Among 15 crystals of space group P6_3/mmc, one with a shear modulus of 16.4 GPa is sought. The tolerance is 2.0 GPa. Candidates are calculated one after the other with PBE in GPAW.

The formation energy of every candidate is known from earlier calculations. It is listed below.

```
candidate,formation energy (eV/atom)
ScSb,-0.741
Li3As,-0.716
BaAuBi,-0.820
YN,-1.630
BaAgBi,-0.678
NaCuAs,-0.209
Li9Ge4,-0.347
Hf2SN2,-1.710
Na2Te,-0.864
Li3Sb,-0.640
Li3Bi,-0.542
Na3Sb,-0.441
TiAs,-0.924
NaNbS2,-1.258
TiGe,-0.147
```

Among crystals of space group P6_3/mmc, a higher formation energy mostly goes with a lower shear modulus. Earlier results show this. The choice of candidate follows from it. The search starts with TiAs. The result is 72.2 GPa. The result is above the target. So a crystal with a higher formation energy comes next: TiGe, at -0.147 eV/atom. It yields 16.5 GPa. The match is found. The search ends here, after two runs.